This entry records a search for the share of Mg replaced by Zn at which MgAg (R-3m) attains a lattice parameter a of 2.987 Å to within 0.003 Å, using PBEsol in VASP. For this question the available runs cover 0, 6.25, 12.5 and 25 % only.

Starting at 0 %, the calculation gives 3.013 Å. Too high at the extreme setting, so the next run moves inward. At 6.25 % the result is 3.008 Å.

Since the target has not yet been reached, the search continues in the same direction to 12.5 %, where the result is 2.989 Å. The result lies within the allowed deviation from the target, so the search ends after three runs.

The table that follows lists each of these runs in turn, in the order they were made.

| share replaced (%) | a (Å) |
|---|---|
| 0 | 3.013 |
| 6.25 | 3.008 |
| 12.5 | 2.989 |